# Tuning the mean nearest-neighbour distance of Zn2GeSnO6 (R3) through the biaxial strain in the (0001) plane

At which biaxial strain in the (0001) plane does Zn2GeSnO6 (R3) reach a mean nearest-neighbour distance of 1.9646 Å, within 0.0010 Å? This is answered with PBE calculations in the unnamed plane-wave code. Only the settings 0, +1, +2 and +3 % are available for calculation.

The search starts at +3 %, which gives 1.9943 Å. The last result was too high. The relevant physical fact is that stretching a crystal usually moves its atoms apart. Accordingly, +1 % was chosen next. This run gave 1.9746 Å. The last two runs, joined by a straight line, point to about 0.0 %. The closest available setting, 0 %, gives 1.9652 Å. This is within the tolerance. The search is complete.